The target is a band gap of 1.843 eV for BaPbSO (R3m), within 0.007 eV, and the setting to be found is the strain along [0001] under uniaxial stress. All runs use PBE in VASP. The available settings are limited to -2, -1, 0, +1 and +2 %, and no runs are possible between or beyond them.

Starting at 0 %, the calculation gives 1.922 eV. The value is above the target. With only one run it is not yet clear which direction lowers it, so the next run is at +2 %, which gives 1.979 eV. The straight line through the last two points crosses the target at about -2.8 %. Running at -2 %, the closest available setting, gives 1.844 eV. The value falls within the tolerance of the target, which completes the search in three runs.

A complete record of the runs, kept in the order in which they were made, is given below.

| strain (%) | band gap (eV) |
|---|---|
| 0 | 1.922 |
| 2 | 1.979 |
| -2 | 1.844 |